Task: find, among 9 crystals that contain antimony, a crystal whose bulk modulus is 12 GPa (tolerance 3 GPa). Method: SevenNet-l3i5+D3(BJ), program: SevenNet, one candidate per run. The following table lists the volume per atom of each candidate, known from earlier calculations.

\begin{tabular}{lrr}
\hline
candidate & structure & volume per atom (Å³) \\
\hline
Ga3In2SbAs4 & R3m & 26.3 \\
Sb6Te6Se2S & Cm & 28.9 \\
Sb2Se3 & R-3m & 25.9 \\
Al4SbAs3 & Cm & 24.6 \\
AlSbTeSe2 & R3m & 24.9 \\
Na3SbTe4 & I-43m & 29.4 \\
LuScNi2Sb2 & R3m & 19.1 \\
Sc3SbO6 & R3 & 12.4 \\
Y4NbBi2SbO14 & C2/m & 14.0 \\
\hline
\end{tabular}

Within crystals that contain antimony, earlier results show that candidates with a larger volume per atom mostly have a lower bulk modulus. The next candidate is chosen accordingly.

The search begins with Ga3In2SbAs4, which gives 56 GPa. To lower the result, Na3SbTe4 is taken next, with a larger volume per atom of 29.4 Å³. It gives 14 GPa. The tolerance is met, and the search ends with this crystal.